# Finding the pressure at which Al2Ga2SbAs3 (Fmm2) reaches a chosen mean nearest-neighbour distance

This part asks at which pressure the mean nearest-neighbour distance of Al2Ga2SbAs3 (Fmm2) comes to 2.4559 Å, with a tolerance of 0.0020 Å. To answer this, calculations were run with PET-MAD-S 1.6 in UPET. Only a fixed set of settings is available for the runs, namely 0, 1, 2, 3 and 4 GPa.

Starting at 0 GPa, the calculated value is 2.4855 Å. Because pressure usually brings the atoms closer together, and the value at this point is too high, it makes sense to move to 1 GPa. This run gave 2.4726 Å. A linear estimate from the last two runs gives about 2.3 GPa. The next run is therefore made at 2 GPa, the nearest available setting, and gives 2.4605 Å. The direction was right, but the step was not large enough, so 4 GPa is tried next and gives 2.4385 Å. The target lies between the results at 2 GPa and 4 GPa, so the next run is at 3 GPa, between the two. It gives 2.4492 Å. No setting gives a result within the tolerance. The settings 2 GPa and 3 GPa are next to each other, and the target of 2.4559 Å falls between their results. Of the two, 2 GPa comes closest with 2.4605 Å, and a linear interpolation places the target at roughly 2.4 GPa.